**Films with (001) faces that contain oxygen: screening for a target electron affinity**

Which of 9 films with (001) faces that contain oxygen has an electron affinity of 4.859 eV, within 0.090 eV? We calculate the electron affinity one candidate at a time with LDA in Quantum ESPRESSO. We relax the crystal structures with PBE before these calculations. The candidates and their band gaps, known from earlier calculations, appear in the table.

| candidate | crystal structure | film | band gap (eV) |
|---|---|---|---|
| SiO2(001) | P4_12_12 | 5.3 Å | 3.28 |
| CO2(001) | P4_12_12 | 16.9 Å | 5.51 |
| PbSeO3(001) | P2_1/m | 19.2 Å | 2.96 |
| ScAlO3(001) | C2/m | 12.8 Å | 3.75 |
| ZrO2(001) | – | 14 Å, O at the surface | 3.02 |
| Li2CO3(001) | C2/c | 8.7 Å | 5.05 |
| Zr5Se2O8(001) | – | 14 Å, Se at the surface | 1.60 |
| GeO2(001) | P4_32_12 | 9.1 Å | 1.80 |
| YNbO4(001) | P2/c | 10.6 Å | 3.41 |

Among films with (001) faces that contain oxygen, a larger band gap mostly goes with a smaller electron affinity, according to earlier results. The search uses this to pick candidates. For PbSeO3(001), the first candidate, we get 3.114 eV. The last value lies below the target, so the next candidate needs a smaller band gap. We choose Zr5Se2O8(001) (1.60 eV), which gives 4.840 eV. This crystal is the one the search looks for, so it ends here.